## Selection of a crystal by maximum zone-centre phonon frequency without LO shift among crystals of space group P2_1/m

Target: a maximum zone-centre phonon frequency without LO shift of 426.3 cm⁻¹, within 9.0 cm⁻¹. Candidates: 9 crystals of space group P2_1/m. Method: PET-MAD-S 1.6 in UPET, one candidate per run.

Values of bulk modulus for each candidate, from earlier calculations, are listed below.

```
candidate,bulk modulus (GPa)
NbMoTe3,59
TiPdSi2,124
ZrHfSi2,135
Ti2SiGe,130
PdPtSi2,157
ZrTi3Si4,135
CuAu2Sn,93
Hf2SiSn,115
CuPd2Sn,123
```

Among crystals of space group P2_1/m, a higher bulk modulus has mostly been found together with a higher maximum zone-centre phonon frequency without LO shift in earlier results. This trend is used to select candidates.

NbMoTe3 is calculated first and gives 259.8 cm⁻¹. The result falls short of the target. The next candidate has a higher bulk modulus: Hf2SiSn (115 GPa), which gives 371.3 cm⁻¹. Below target. Next is Ti2SiGe, with a higher bulk modulus (130 GPa). Result: 439.1 cm⁻¹. Fitting a straight line to the last two points, the target corresponds to a bulk modulus near 127 GPa. TiPdSi2, at 124 GPa, is the nearest candidate left and yields 432.0 cm⁻¹. This is the required crystal. The search is complete after four runs.